Selection of a crystal by defect formation energy from nitrogen vacancies in crystals that contain nitrogen

The aim is to find, among 15 nitrogen vacancies in crystals that contain nitrogen, one with a defect formation energy of 4.8 eV, within 0.1 eV. Candidates are calculated one after the other with PBEsol in VASP 6.6.1. The table lists the maximum shift of a host atom of every candidate, taken from earlier calculations.

| candidate | crystal structure | defect | max. shift of a host atom (Å) |
|---|---|---|---|
| YSc4N5 | R-3m | N vacancy (site 3 of 3), cell of 29 atoms | 0.11 |
| Ga3In2N5 | C2 | N vacancy (site 1 of 3), cell of 29 atoms | 0.30 |
| Ga5InN6 | P3m1 | N vacancy (site 1 of 6), cell of 35 atoms | 0.26 |
| ScAlN2 | C2/m | N vacancy (next to 4 Al and 2 Sc), cell of 31 atoms | 0.10 |
| Al2GaN3 | Cm | N vacancy (site 1 of 6), cell of 35 atoms | 0.10 |
| Mg2AlIN2 | I-4m2 | N vacancy, cell of 29 atoms | 0.22 |
| Ga3PN2 | P3m1 | N vacancy (site 1 of 4), cell of 35 atoms | 0.95 |
| Zr2Nb3CN4 | Cm | N vacancy (site 3 of 4), cell of 29 atoms | 0.11 |
| TaNb3N4 | P-6m2 | N vacancy (next to 4 Nb and 2 Ta), cell of 23 atoms | 0.02 |
| GaIn2N3 | Pm | N vacancy (site 4 of 6), cell of 23 atoms | 0.21 |
| AlGaAsN | R3m | N vacancy, cell of 27 atoms | 1.60 |
| Ga3InN4 | P3m1 | N vacancy (site 2 of 4), cell of 31 atoms | 0.15 |
| Mg2GeSnN4 | Pc | N vacancy (site 2 of 4), cell of 31 atoms | 0.18 |
| YSc5N6 | P-3m1 | N vacancy (site 2 of 3), cell of 35 atoms | 0.11 |
| HfTiCN | I-4m2 | N vacancy (next to 4 Hf and 2 Ti), cell of 31 atoms | 0.07 |

Earlier results for nitrogen vacancies in crystals that contain nitrogen show that those with a larger maximum shift of a host atom mostly have a lower defect formation energy. This guides the choice of candidates.

For the N vacancy in ScAlN2, the first candidate, the defect formation energy is 3.6 eV. This is too low, so the next candidate has a smaller maximum shift of a host atom: the N vacancy in TaNb3N4, with 0.02 Å. It gives 4.8 eV. The search ends with this crystal.